At which pressure does the lattice parameter c of ScInCdO4 (R3m) reach 27.303 Å, within 0.030 Å? Calculations with PBEsol in the unnamed code are used to answer this question. Within this study, a crystal can be computed at 0, 2.5, 5, 7.5 and 10 GPa only.

An initial run is made at 0 GPa, and it gives 27.779 Å.

It is well established that pressure usually shortens the lattice parameters. As the current result was too high, the setting 5 GPa was the sensible next choice, and it returned 27.462 Å.

A linear estimate from the two most recent results points to roughly 7.5 GPa. The closest setting that can be used is 7.5 GPa, and it yields 27.321 Å.

The result falls within the tolerance, which concludes the search.